## Matching a set Young's modulus within a group of crystals of space group P6/mmm

Which of 12 crystals of space group P6/mmm has a Young's modulus of 172 GPa, within 20 GPa? The Young's modulus is calculated for one candidate at a time, with PBEsol in the unnamed code. The volume per atom of every candidate is known from earlier calculations. It is listed in the following table.

| candidate | volume per atom (Å³) |
|---|---|
| ThV2H2 | 12.29 |
| ScNbB4 | 9.34 |
| NbB2 | 9.10 |
| ThLaAg4 | 22.61 |
| NaIn2 | 25.41 |
| Ti | 16.47 |
| HfNbB4 | 9.40 |
| HfAl2 | 17.27 |
| In2Ni3Sb | 16.76 |
| ThLaIr6B4 | 13.68 |
| LiPt5 | 17.25 |
| BaLi5 | 28.10 |

Earlier results for crystals of space group P6/mmm show that those with a larger volume per atom mostly have a lower Young's modulus. This trend guided the choice of candidates.

The first candidate is HfNbB4. Its Young's modulus is 560 GPa. This lies above the target. A larger volume per atom is needed. ThLaAg4 has 22.61 Å³ and gives 74 GPa. This falls short of the target. HfAl2 is chosen next, since its volume per atom of 17.27 Å³ is smaller. The result is 166 GPa. This is the crystal that was looked for. No further crystals were checked.